**A screen of crystals of space group P-3m1 for a chosen mean nearest-neighbour distance**

The aim is to find, among 15 crystals of space group P-3m1, a crystal with a mean nearest-neighbour distance of 2.10 Å, accepted within 0.04 Å. Each candidate is calculated separately with PET-MAD-S 1.6, using UPET. The candidates are listed below together with their mean atomic mass, which does not need to be calculated.

| candidate | mean atomic mass (u) |
|---|---|
| Rb4VGaF12 | 38.36 |
| Mg2NF | 20.40 |
| VMoN2 | 43.73 |
| KAgCl2 | 54.47 |
| YAl5N6 | 25.65 |
| Al3Cu2 | 41.61 |
| AgAuSn2 | 135.56 |
| Cd3Se2S | 87.87 |
| MgPb2S3 | 89.15 |
| IrRu | 146.64 |
| TaMo2N3 | 69.15 |
| ZnPtSn2 | 124.47 |
| Lu2ScIn9 | 119.02 |
| Sn3Se2S | 91.02 |
| Cu9Au2Pt | 96.74 |

Among crystals of space group P-3m1, a higher mean atomic mass has mostly gone with a larger mean nearest-neighbour distance in earlier results. This trend guides the choice of candidates. The first crystal to be calculated is Cd3Se2S, and the result is 2.79 Å. Because the value is too high, the search turns to YAl5N6, which has a lower mean atomic mass (25.65 u). The calculation gives 2.08 Å. This crystal is the one that was looked for, so the search ends here.